The question addressed here was at which strain along [110] under uniaxial stress the transverse strain of BiVO4 (I4_1/amd) would equal 1.065 % to within 0.100 %. It was answered with SevenNet-0 calculations in SevenNet 0.13.0. The grid of settings comprised -2.4, -1.2, +1.2 and +2.4 % only.

The search began at +2.4 %, where the value was -1.038 %.

Because a crystal that is stretched in one direction usually shrinks across it, and the result up to that point was too low, +1.2 % was chosen next. It gave -0.520 %.

From the last two points, a linear estimate put the target at roughly -2.5 %. The closest setting, -2.4 %, was used next and gave 1.007 %.

This agreed with the target of 1.065 % within the tolerance, and no more runs were needed after three runs.